## Tuning the density of AlInCu2O4 (Imm2) by biaxial strain in the (100) plane

Aim of this experiment: find the biaxial strain in the (100) plane that brings the density of AlInCu2O4 (Imm2) to 6.05 g/cm³ (tolerance 0.01 g/cm³). Method: PBEsol, as implemented in VASP. The runs can only be carried out at the following settings: -3, -2, -1 and 0 %.

We begin with 0 %, which yields 5.87 g/cm³. Known from physics: stretching a crystal usually lowers its density. With the current value too low, the search moves to -2 % and obtains 6.00 g/cm³.

A straight line through the two latest points gives about -2.8 %. We run the nearest available setting, -3 %, and get 6.05 g/cm³. That is close enough to the target, and no further run is needed.